Runs with PET-OMAD-S in UPET are used to find the share of Ca replaced by Pb that brings the Young's modulus of CaSe (rock salt) to 72.9 GPa, within 1.0 GPa. Calculations are available only at 0, 25, 50, 75 and 100 %.

The first result, at 100 %, is 56.4 GPa. Too low at the end of the range: the first run leaves only one side to search. Running 50 % next gives 66.2 GPa.

Through the last two results, a straight line meets the target at about 16 %, so the next run is at 25 %. It gives 73.6 GPa. This meets the target of 72.9 GPa within the tolerance after three runs.

All runs described above are collected here in order.

| share replaced (%) | Young's modulus (GPa) |
|---|---|
| 100 | 56.4 |
| 50 | 66.2 |
| 25 | 73.6 |